A target minimum direct gap among crystals of three elements

Among 13 crystals of three elements, one with a minimum direct gap of 2.952 eV is sought, within 0.100 eV. The minimum direct gap comes from r2SCAN runs in VASP 6.6.1, one candidate after the other. Atomic positions and cells were first relaxed with PBEsol. For every candidate the mean atomic mass is known in advance:

| candidate | mean atomic mass (u) |
|---|---|
| Hf2GeN4 (P2_1/m) | 69.4 |
| AgNbO3 (cubic perovskite) | 49.8 |
| YAlO3 (cubic perovskite) | 32.8 |
| ZnBeS2 (P-6m2) | 34.6 |
| PdPtS2 (Pmm2) | 91.4 |
| AlInSe3 (P6_3/mmc) | 75.7 |
| BaLiBi (P-6m2) | 117.8 |
| InAsO4 (P3_121) | 42.3 |
| LiNbO3 (cubic perovskite) | 29.6 |
| Ga3In2P5 (R3m) | 59.4 |
| HfTi3O8 (I-42m) | 37.5 |
| CaTiO3 (Pnma) | 27.2 |
| WSnS5 (C2) | 66.1 |

In earlier results for crystals of three elements, mean atomic mass and minimum direct gap mostly move in opposite directions. A candidate with a higher mean atomic mass is therefore expected to have a smaller minimum direct gap.

Starting with WSnS5 gives 0.365 eV.

Too low. Next comes CaTiO3, with a lower mean atomic mass of 27.2 u. Result: 2.891 eV.

This is the crystal that was looked for, so the search ends.